## Which of the crystals of three elements has the wanted density

Which of 11 crystals of three elements has a density of 4.8 g/cm³, within 0.2 g/cm³? We calculate the density for one candidate at a time with revTPSS in VASP 6.6.1. Each candidate's mean atomic mass is already available. The table lists it.

```
candidate,structure,mean atomic mass (u)
TiGe2O6,C2/c,32
Ga2CS,P3m1,46
Al2SbAs,P-4m2,63
MgZnO2,Cmmm,30
SrZn2As2,P-3m1,74
Pb2TeSe,Cm,155
ZrHfO4,Cmmm,56
GaB3P4,P-43m,28
KTaO3,cubic perovskite,54
Ge2SeS,P4/mmm,64
ScInAg2,Heusler,94
```

For crystals of three elements, earlier results link a higher mean atomic mass to a higher density in most cases. The choice of candidates follows this rule.

First we calculate KTaO3: the density is 6.9 g/cm³.

Since the value is above the target, the next choice is GaB3P4, whose mean atomic mass is lower at 28 u. The result is 3.4 g/cm³.

A straight line through the last two results puts the target at a mean atomic mass of about 38 u. Of those left, TiGe2O6 comes nearest (32 u), and it gives 4.1 g/cm³.

We need a higher value and therefore a higher mean atomic mass. The next candidate, Ga2CS (46 u), yields 4.7 g/cm³.

This is the crystal the search was looking for.